The question here is at which strain along [100] under uniaxial stress the transverse strain of PtIrO4 (Cmmm) comes within 0.04 % of −0.18 %. I answered it with PBE calculations in VASP. I can only run the calculation at the following settings: -2, -1, +1 and +2 %.

The first run, at −1 %, gives 0.18 %. The current value is too high. From physics, a crystal that is stretched in one direction usually shrinks across it. The next setting is therefore +2 %, and there the value is −0.35 %. A straight line through the last two runs reaches the target at about +1.0 %. The nearest setting available is +1 %, which gives −0.18 %. I accepted this value, since it lies within the tolerance, and made no further runs.

The table below lists all runs described above, in the order in which I made them.

| strain (%) | transverse strain (%) |
|---|---|
| −1 | 0.18 |
| 2 | −0.35 |
| 1 | −0.18 |